Search over strain along [010] under uniaxial stress for a given volume per atom of TiTa3C4 (Pmmm)

The aim is to find the strain along [010] under uniaxial stress at which the volume per atom of TiTa3C4 (Pmmm) reaches 10.888 Å³, within 0.020 Å³. This is determined from PET-MAD-S 1.6 calculations in UPET 0.3.1. Results can be obtained for -1.5, 0, +1.5 and +3 %, and for no setting in between or beyond.

At +3 %, the first calculation gives 11.121 Å³. The value so far is too high. Since stretching a crystal usually gives it more volume, the next setting is 0 %, which gives 10.874 Å³. This run is within the tolerance. No further settings are tried. An interpolation between the runs puts the exact value of 10.888 Å³ at about +0.17 %.